Finding the share of Te replaced by Se that gives ZrTe (NiAs type) its wanted lattice parameter c

For ZrTe (NiAs type), we search for the share of Te replaced by Se that brings the lattice parameter c to 7.7918 Å, within 0.0200 Å. Each run uses BEEF-vdW in VASP 6.6.1. The available runs use 0, 33.3, 50, 83.3 and 100 %, and nothing lies in between.

At 100 %, the first calculation yields 7.5114 Å. The search starts at the end of the available range, but the value there is too low. As a result, every remaining candidate lies on one side, and 50 % comes next. It yields 7.7287 Å.

Drawing a straight line through the last two results, we expect the target at about 35 %. The closest setting we can use is 33.3 %, which yields 7.8002 Å. With this value inside the tolerance, no further run is needed.